### Finding the biaxial strain in the (0001) plane at which CoNiPt2 (P3m1) reaches a target volume per atom

For CoNiPt2 (P3m1), the biaxial strain in the (0001) plane is sought at which the volume per atom equals 13.3 Å³ to within 0.1 Å³. The runs use EAM in LAMMPS. Calculations can be done at -3, -1.5, 0, +1.5 and +3 % and at no other setting.

The search begins at +1.5 %, with a result of 13.1 Å³. It is known that stretching a crystal usually gives it more volume. With the current value too low, the search continues at +3 %, which yields 13.3 Å³. This is within the tolerance, and the search ends.